**Searching crystals of space group P1 for a wanted value of band gap**

We searched among 14 crystals of space group P1 for one with a band gap of 2.642 eV, within 0.100 eV, calculating the band gap of one candidate at a time with PBEsol in Quantum ESPRESSO. Earlier calculations had given the mean nearest-neighbour distance for every candidate. These values are collected in the following table.

```
candidate    mean nearest-neighbour distance (Å)
Hg2GeSnSb3P                                2.543
BPS3O                                      1.722
Si3Ge5SnPb                                 2.455
Ge3Se5O                                    2.191
Ga3In2AsN4                                 2.049
ZrTi2Si3O12                                1.682
Na8TiSiO8                                  1.995
Ru3OsGeSn3                                 2.558
TaNbTeSe7                                  2.608
Mg2Zn5CdO8                                 1.979
Cd12TeSeS10                                2.540
Si2GeN4                                    1.748
ZrHf2Si3N8                                 1.806
In10SbAs6P3                                2.595
```

Earlier data on crystals of space group P1 showed a larger mean nearest-neighbour distance mostly paired with a smaller band gap. The next candidate was chosen with this in mind. For the first candidate, ZrTi2Si3O12, the calculation gave 4.173 eV. Since the last result was too high, a candidate with a larger mean nearest-neighbour distance was taken. For Ga3In2AsN4 (2.049 Å), 0.211 eV was obtained. Treating the last two results as lying on a straight line suggested a mean nearest-neighbour distance of about 1.824 Å, so ZrHf2Si3N8, with 1.806 Å, was calculated next, yielding 2.622 eV. This crystal fell within the tolerance, so the search was complete after three runs.